We want to find the biaxial strain in the (001) plane at which the mean nearest-neighbour distance of TiO2 (Pnma) reaches 1.817 Å, within 0.001 Å. To answer this, we run calculations with PBEsol in VASP 6.6.1. We can only run the calculations at -4.5, -3, -1.5 and 0 %.

The first run, at 0 %, gives 1.826 Å.

The current value is too high, and stretching a crystal usually moves its atoms apart. The next setting is therefore -1.5 %. It returns 1.818 Å.

At -1.5 % we obtain 1.818 Å, which matches the target of 1.817 Å within the tolerance, after two runs in total.